**Screening crystals that contain bromine by their effective electron mass**

Here 12 crystals that contain bromine are checked one at a time for an effective electron mass of 0.29 mₑ, to within 0.02 mₑ, using r2SCAN in VASP. Earlier calculations give the band gap for each candidate:

| candidate | structure | band gap (eV) |
|---|---|---|
| PbBrCl | P4/nmm | 3.0 |
| Li2AgSbBr6 | Fm-3m | 1.0 |
| CsGeIBr2 | P4/mmm | 0.6 |
| K2SnBr6 | Fm-3m | 1.6 |
| KNaBr2 | P-3m1 | 4.9 |
| RbPbBr3 | Pnma | 3.2 |
| CsSnIBrCl | Pmm2 | 0.7 |
| Cs2GeSnBr2Cl4 | I4/mmm | 0.7 |
| Mg4AsBr5 | P-62m | 2.4 |
| CsRbPb2Br6 | P4/mmm | 2.0 |
| K2TeBr6 | Fm-3m | 2.1 |
| RbPbI2Br | Pmmm | 2.6 |

In earlier results for crystals that contain bromine, the effective electron mass was mostly larger where the band gap was larger. This helps decide which candidate to try. For PbBrCl, the first candidate, the calculation gives 0.54 mₑ. The last result sits above the target. Next comes Li2AgSbBr6, with its smaller band gap of 1.0 eV, and it gives 0.28 mₑ. This is the crystal we were looking for, so the search stops here.